The biaxial strain in the (001) plane that brings the strain normal to the plane of BaO (rock salt) to -1.28 % ± 0.10 % is sought, using optB88-vdW in CP2K. The answer must come from runs at -2.4, -1.2, +1.2 and +2.4 %, since these are the only settings that can be computed.

Run 1 is at +1.2 %: -0.68 %. The current value is too high, and a crystal that is stretched in a plane usually gets thinner across it. The search therefore moves to +2.4 %. The result there is -1.33 %. The result lies within the tolerance, and no further runs are needed.